**Biaxial strain in the (100) plane needed to reach a target volume per atom for GaCd2CuS4 (I-42m)**

Sought here is the biaxial strain in the (100) plane that gives GaCd2CuS4 (I-42m) a volume per atom of 21.473 Å³ within 0.030 Å³. The values come from PET-MAD-S 1.6 in UPET 0.3.1. At settings other than -3.6, -2.4, -1.2 and 0 %, no runs can be done.

Starting at 0 % yields 21.820 Å³.

It is known that stretching a crystal usually gives it more volume. With the current value too high, that points to −1.2 %, and the run there gives 21.653 Å³.

Following a straight line through the last two runs leads to about −2.5 %. At −2.4 %, nearest to that, the result is 21.466 Å³.

This falls within the tolerance, so the search for 21.473 Å³ ends with three runs.